**A search for a given minimum direct gap among crystals of space group R32**

Which of 10 crystals of space group R32 has a minimum direct gap of 3.538 eV, within 0.100 eV? The minimum direct gap is calculated with PBE in SIESTA, one candidate at a time. Known from earlier calculations, the formation energy of each candidate is given in the following table.

```json
[
  {"candidate": "LaAl2BO6", "formation energy (eV/atom)": -2.588},
  {"candidate": "LuYAl2O6", "formation energy (eV/atom)": -3.317},
  {"candidate": "CaHfAl2O6", "formation energy (eV/atom)": -3.195},
  {"candidate": "MgHfAl2O6", "formation energy (eV/atom)": -3.080},
  {"candidate": "LaIn2BO6", "formation energy (eV/atom)": -1.908},
  {"candidate": "GaInO3", "formation energy (eV/atom)": -1.715},
  {"candidate": "Ba2Sc3Au3O8", "formation energy (eV/atom)": -1.926},
  {"candidate": "SrHfAl2O6", "formation energy (eV/atom)": -3.144},
  {"candidate": "RbLiTa2O6", "formation energy (eV/atom)": -2.710},
  {"candidate": "BaHfAl2O6", "formation energy (eV/atom)": -3.022}
]
```

Among crystals of space group R32, earlier results show that a higher formation energy mostly goes with a smaller minimum direct gap. We use this to choose the next candidate. Starting with RbLiTa2O6, the result is 2.197 eV. With the value below the target, LuYAl2O6 is chosen for its lower formation energy of −3.317 eV/atom. It yields 5.279 eV. Taking a straight line through the last two points, the target falls at a formation energy of about −2.974 eV/atom. Nearest among the rest is BaHfAl2O6 at −3.022 eV/atom, giving 3.189 eV. Next, a linear estimate from the last two results gives a formation energy of about −3.071 eV/atom, so MgHfAl2O6 (−3.080 eV/atom) is calculated. It gives 3.760 eV. After four runs, the search stops without a match. The results so far and the rule behind the search say that the wanted crystal should have a formation energy between −3.080 eV/atom and −3.022 eV/atom. None of the untried candidates falls in that range. The closest result was that of MgHfAl2O6, with 3.760 eV.